This search targets a uniaxial stress of -1.417 GPa, within 0.300 GPa, for CaCoSi2O6 (C2/c), varying the strain along [010] under uniaxial stress. All runs use rigid-ion Morse in LAMMPS. Runs can be performed at -2, -1, +1 and +2 %, and at no other setting.

Starting at -2 %, the calculation returns -2.675 GPa.

It is known that more stretching needs more tensile stress. As the value was too low, the search moved to -1 %, and the result was -1.317 GPa.

This meets the target: at -1 %, the value is -1.317 GPa, found after two runs.

An interpolation between runs places exactly -1.417 GPa at about -1.07 %.